Our candidates are 15 selenium vacancies in crystals that contain selenium. The goal is a defect formation energy of 2.92 eV, within 0.09 eV. Each calculation uses PBE+D3(BJ) in VASP and covers one crystal.

The table below lists the maximum shift of a host atom for every candidate, taken from earlier calculations.

```
candidate   crystal structure                                                                                 defect  max. shift of a host atom (Å)
Mo4TeSe7                 P3m1                                             Se vacancy (site 3 of 7), cell of 35 atoms                            0.1
Nb2WMoSe8                Pmm2                                   Se vacancy (next to 2 Mo and 1 Nb), cell of 23 atoms                            0.1
Ga3InSe3S                P3m1                                             Se vacancy (site 3 of 3), cell of 31 atoms                            0.2
ZrHf2SeS5                P3m1                                                           Se vacancy, cell of 35 atoms                            0.0
HfSnSe2S2                P3m1  Se vacancy (next to 3 Sn), −3.6% biaxial strain in the (0001) plane, cell of 23 atoms                            0.6
WSe2                 P6_3/mmc                   Se vacancy, −3% biaxial strain in the (0001) plane, cell of 23 atoms                            0.1
TaWSe2S2                P-6m2                                                           Se vacancy, cell of 23 atoms                            0.1
TaNb3Se8                 P3m1                                             Se vacancy (site 2 of 8), cell of 35 atoms                            0.6
TiPt3Se7S                  Pm                                             Se vacancy (site 6 of 7), cell of 23 atoms                            0.1
W2Mo2Se5S3                 Pm                                             Se vacancy (site 2 of 5), cell of 23 atoms                            0.1
Ta2W2Se3S5                 Cm                                             Se vacancy (site 3 of 3), cell of 23 atoms                            0.2
GeSn3Se8                 C2/m                                             Se vacancy (site 1 of 4), cell of 23 atoms                            0.6
ZnSnTeSe                  R3m                                                           Se vacancy, cell of 27 atoms                            0.2
HfSnSe4                 P-3m1                                            Se vacancy (next to 3 Hf), cell of 23 atoms                            0.1
Sn2Se3S                  P3m1                                             Se vacancy (site 1 of 3), cell of 23 atoms                            0.6
```

Earlier results for selenium vacancies in crystals that contain selenium link the two properties the opposite way: a larger maximum shift of a host atom mostly comes with a lower defect formation energy. This holds for selenium vacancies in crystals that contain selenium, and we use it to guide the choice.

Our first calculation is for the Se vacancy in Sn2Se3S. It gives 1.34 eV.

The result is too low. We move to a smaller maximum shift of a host atom and take the Se vacancy in Ga3InSe3S (0.2 Å). It gives 2.93 eV.

It meets the target within the tolerance. We have found our crystal.